For SrHfAl6O12 (C2), the biaxial strain in the (001) plane is to be found at which the volume per atom equals 12.38 Å³ to within 0.03 Å³. The question is answered by calculations with PBE, using VASP. No settings other than -1.5, -0.75, 0, +0.75 and +1.5 % were considered in the calculations.

The search is started at 0 %, where 12.72 Å³ is obtained. The next run used -1.5 %, which gave 12.39 Å³. This setting was chosen on the side indicated by physics, since stretching a crystal usually gives it more volume and the preceding value was too high. The target 12.38 Å³ is thereby reached within the tolerance, and no further runs were made.